Calculations with revPBE, run in SIESTA 5.4.2, are used to find the pressure that brings the lattice parameter c of GaIn3Pt2 (P-4m2) to 6.43 Å, allowing 0.01 Å either way. Only certain settings are open to the calculations here, namely 0, 1.5, 3 and 4.5 GPa.

The opening run is made at 0 GPa and returns 6.47 Å. Because pressure usually shortens the lattice parameters, a value that is too high points towards 3 GPa. Running that setting yields 6.40 Å. Drawing a straight line through the two most recent results puts the target near 1.7 GPa. We run at 1.5 GPa, the closest setting on offer, and get 6.43 Å. That meets the target: at 1.5 GPa, the result is 6.43 Å, close enough to 6.43 Å, after three runs.